You wanted to know at which biaxial strain in the (11-20) plane Sn2SeS3 (P3m1) has a strain normal to the plane of -0.928 %, to within 0.100 %. I ran PBE+D3(BJ) in VASP at several settings to find out. Runs are possible at -3, -1.5, +1.5 and +3 % and at no setting in between.

At +1.5 %, the first result was -0.518 %.

With the current value too high, and given that a crystal that is stretched in a plane usually gets thinner across it, the sensible next step was +3 %. It produced -0.918 %. This lands close enough to the target of -0.928 %, and the search ended after two runs.